The aim is to find the share of Si replaced by Ge at which the lattice parameter c of AlCo2Si2 (P-3m1) reaches 4.621 Å, within 0.006 Å. This is determined by calculations with PBEsol in VASP. Runs can be performed at 0, 25, 50, 75 and 100 %, and at no other setting.

Run 1 is made at 50 % and gives 4.658 Å. This is above the target, and a single run does not show which way to go, so a second run is made at 0 %. It gives 4.585 Å.

From a straight line through the two latest runs, the target lies at about 25 %. The nearest setting available is 25 %. It gives 4.619 Å. The result agrees with the target of 4.621 Å within the tolerance, so no further runs were made.